Target: an elastic constant C44 of 126 GPa within 6 GPa, among 13 crystals of two elements. Each candidate was calculated individually with revPBE using SIESTA. For each candidate, the volume per atom is available from earlier calculations and is given in the following table.

```
candidate,structure,volume per atom (Å³)
Li3Cd,Fm-3m,18.4
LaBi,rock salt,37.8
HfC,rock salt,12.8
Ge3C,P-4m2,18.3
ZnCu,CsCl type,13.1
SiC,wurtzite,10.7
CdAu,WC type,20.0
Al2Rh,P4/mmm,17.3
CoSi2,fluorite,13.0
TiRu,CsCl type,14.9
AlRu,CsCl type,13.7
NbIr3,Cu3Au type,15.2
Li3Au,Cu3Au type,16.0
```

Earlier results for crystals of two elements show that those with a larger volume per atom mostly have a lower elastic constant C44. This trend guided the choice of candidates.

The first candidate is Li3Au, with an elastic constant C44 of 23 GPa. The value lies below the target. HfC, whose volume per atom is smaller at 12.8 Å³, was calculated next and gives 174 GPa. From a straight line through the previous two results, the target corresponds to a volume per atom of about 13.8 Å³. AlRu, at 13.7 Å³, is nearest among those left. Its result is 125 GPa. This crystal meets the criterion, and the search stops here.